**Search among crystals of space group I4/mmm by density**

Calculations with PBEsol in VASP, done for one candidate at a time, are used to find which of 10 crystals of space group I4/mmm has a density of 3.34 g/cm³, within 0.30 g/cm³. For each candidate, the table gives the known mean atomic mass.

```json
[
  {"candidate": "MgTl2Se2", "mean atomic mass (u)": 118.20},
  {"candidate": "Be3Pd", "mean atomic mass (u)": 33.36},
  {"candidate": "TiAl3", "mean atomic mass (u)": 32.20},
  {"candidate": "Ag", "mean atomic mass (u)": 107.87},
  {"candidate": "BaC2", "mean atomic mass (u)": 53.78},
  {"candidate": "VSi2", "mean atomic mass (u)": 35.70},
  {"candidate": "NbH", "mean atomic mass (u)": 46.96},
  {"candidate": "Cu3O2", "mean atomic mass (u)": 44.53},
  {"candidate": "PbTe", "mean atomic mass (u)": 167.40},
  {"candidate": "Ag2Au", "mean atomic mass (u)": 137.57}
]
```

Since earlier results for crystals of space group I4/mmm show a higher density mostly where the mean atomic mass is higher, the candidates are chosen with this in mind.

For Ag, the first candidate, the result is 10.60 g/cm³. Since the result is too high, the next candidate has a lower mean atomic mass. TiAl3, with 32.20 u, gives 3.43 g/cm³. With this crystal found, the search is complete after two runs.